### Among crystals that contain lithium: a crystal with a target electronic permittivity

The search is among 8 crystals that contain lithium. The target is an electronic permittivity of 3.6, within 0.2. Calculations are made singly, with r2SCAN+D3(BJ) in the unnamed code.

Earlier calculations give the following values of minimum direct gap for the candidates.

| candidate | minimum direct gap (eV) |
|---|---|
| LiNbO3 (R-3) | 4.421 |
| KLiSe (P4/nmm) | 3.377 |
| LiHO (P4/nmm) | 5.039 |
| Li2O (antifluorite) | 6.446 |
| LiTaO2 (P6_3/mmc) | 2.144 |
| LiCuS (half-Heusler) | 1.472 |
| LiScO2 (R-3m) | 4.465 |
| LiTaO3 (cubic perovskite) | 3.667 |

Earlier results are available for crystals that contain lithium. They show that those with a larger minimum direct gap mostly have a lower electronic permittivity, and the candidates are chosen accordingly.

A first calculation is made for LiCuS. It gives 6.5.

This is too high. So a crystal with a larger minimum direct gap is taken next: LiNbO3, with 4.421 eV. It gives 4.2.

The last two results are joined by a straight line. It meets the target near a minimum direct gap of 5.190 eV. So LiHO is taken, at 5.039 eV, and gives 2.2.

A linear estimate points to a minimum direct gap of about 4.606 eV. Among the remaining crystals, LiScO2 is closest (4.465 eV). For it, 3.5 is found.

This crystal is accordingly the one looked for, and no further crystals are examined.